**Search for a formation energy target among crystals that contain rhenium**

This section searches 14 crystals that contain rhenium for a formation energy of −0.5236 eV/atom within 0.0700 eV/atom, calculating one candidate after another with PBE in VASP 6.6.1. The mean atomic mass of each candidate is already known and is listed below.

| candidate | structure | mean atomic mass (u) |
|---|---|---|
| CrRe7Ge14 | Cm | 108 |
| YRe2SiC | Cmcm | 100 |
| NbReP | Pnma | 103 |
| K2ReBr3Cl3 | R3m | 68 |
| DyFe10Re2 | Immm | 84 |
| HfRe2 | P6_3/mmc | 184 |
| ReW2O9 | Cmmm | 58 |
| ReMoO6 | Cmmm | 47 |
| K2ReCl2F4 | P4/mmm | 46 |
| YOs2ReSi2 | Cmmm | 119 |
| K2ReCl6 | Fm-3m | 53 |
| NbRe | Cmmm | 140 |
| Na2ReMoO6 | R-3 | 42 |
| ZnRePb2O6 | Fm-3m | 76 |

For crystals that contain rhenium, earlier results indicate that the formation energy is mostly higher where the mean atomic mass is higher. The search uses this as a guide. Starting with HfRe2, the calculated formation energy is −0.4009 eV/atom. Too high. Next: NbRe, with a lower mean atomic mass (140 u). Result: −0.1657 eV/atom. The result for NbRe runs counter to the expected trend and moves away from the target, which shows that more than the mean atomic mass is involved. Further candidates are calculated. Since the value lies above the target, YOs2ReSi2 is chosen for its lower mean atomic mass of 119 u. It yields −0.3827 eV/atom. From a straight line through the two latest results, the mean atomic mass sought is about 105 u, so NbReP, whose mean atomic mass of 103 u is nearest among those remaining, is calculated next. It gives −0.5492 eV/atom. This crystal is the one sought, and the search ends after four runs.